At which share of Te replaced by Se does the formation energy of GaInTe2 (P2/m) reach -0.267 eV/atom, within 0.006 eV/atom? Calculations with PBE in VASP are used to find out. Results can be obtained at 0, 16.7, 50, 83.3 and 100 %, but not at intermediate settings.

A first calculation at 0 % yields -0.247 eV/atom. A value too high at the extreme setting leaves settings on one side only. Of these, 50 % comes next. Its result is -0.295 eV/atom. A straight line through the last two runs reaches the target at about 21 %. The nearest available setting is 16.7 %, which gives -0.263 eV/atom. This meets the tolerance. The search is complete.